Adjusting the biaxial strain in the (001) plane to reach a target in-plane stress in TaNbIr2 (P4/mmm)

We look for the biaxial strain in the (001) plane at which TaNbIr2 (P4/mmm) has an in-plane stress of 7.053 GPa. A result within 0.800 GPa of this counts as a match. All runs use MACE-MPA-0 in MACE 0.3.16. We cannot choose any setting we like here. The only ones we can run are -1.6, -0.8, +0.8 and +1.6 %.

As a starting point we choose −0.8 %, and the calculation gives −3.878 GPa. Let us use what we know from physics. The current value is too low, and more stretching needs more tensile stress. That points us toward +1.6 %, and the calculation gives 7.336 GPa. This is close enough to the target of 7.053 GPa, so the search ends after two runs.